Using PBE in Quantum ESPRESSO 7.5, we calculate the linear thermal expansion coefficient at 300 K of 11 crystals that contain magnesium one after the other until one of them comes within 0.3 ×10⁻⁶/K of 15.1 ×10⁻⁶/K. For each candidate, the bulk modulus from earlier calculations is listed here.

```
candidate,structure,bulk modulus (GPa)
CaMgS2,P4/mmm,63.28
CaMg3O4,Pm-3m,132.88
RbKMg2F6,Fm-3m,65.53
MgS,rock salt,74.09
Mg2Si,antifluorite,54.36
KMgF3,cubic perovskite,66.65
MgTe,rock salt,46.46
KMgH3,cubic perovskite,35.20
MgO,rock salt,149.42
MgZnO2,P4/mmm,159.04
MgSe,rock salt,60.91
```

In crystals that contain magnesium, as earlier results show, the linear thermal expansion coefficient at 300 K mostly decreases as the bulk modulus becomes higher. This served as our guide in the search.

The first candidate is MgS, and its linear thermal expansion coefficient at 300 K comes out as 16.3 ×10⁻⁶/K.

Too high, so we move to a higher bulk modulus. The candidate CaMg3O4 has 132.88 GPa and gives 15.1 ×10⁻⁶/K.

Since this crystal meets the target, we stop here.